This search sought the shear strain between [1-100] and [0001] giving Sc3Al2N5 (R-3m) a minimum direct gap of 1.341 eV, within 0.007 eV. All runs used PBEsol with VASP 6.6.1. Runs were possible only at 0, +1.5, +3 and +4.5 %.

A first calculation at 0 % returned 1.430 eV.

Since the opening run sat at the edge of the available settings and came out too high, only one direction was left to search. +1.5 % followed and returned 1.382 eV.

From a straight line through the last two points, the target lay at about +2.8 %. A run at the nearest available setting, +3 %, returned 1.337 eV.

The result fell inside the tolerance, so no further runs were made. The search took three runs.